Among 11 crystals of space group C2 that contain oxygen, the task is to identify a crystal whose Young's modulus equals 52.4 GPa within 4.0 GPa. Each candidate in turn is calculated with SevenNet-0 in SevenNet 0.13.0. The volume per atom of each candidate, known from earlier calculations, is listed in the table below.

```
candidate   volume per atom (Å³)
Y2TaNbO8                   12.71
AlB2BiO6                   14.73
ScAlSi2O7                  10.72
Si2SnCO8                   12.81
Si6GeSnO16                 16.03
Li2Ga2TeO3                 17.97
CdSi2PbO7                  13.06
SiGe2SnO8                  16.42
HfSi2SnO8                  21.34
AlGaN2O8                   11.24
LiScBi2O7                  14.08
```

The choice was guided by a trend seen in earlier results for crystals of space group C2 that contain oxygen, namely that a larger volume per atom mostly comes with a lower Young's modulus.

1. The first calculation is made for LiScBi2O7 and gives 76.0 GPa.
2. As this is above the target, the next candidate is Si6GeSnO16, whose volume per atom of 16.03 Å³ is larger. Its calculation yields 51.5 GPa.

This crystal is therefore the one that was sought, found after two runs.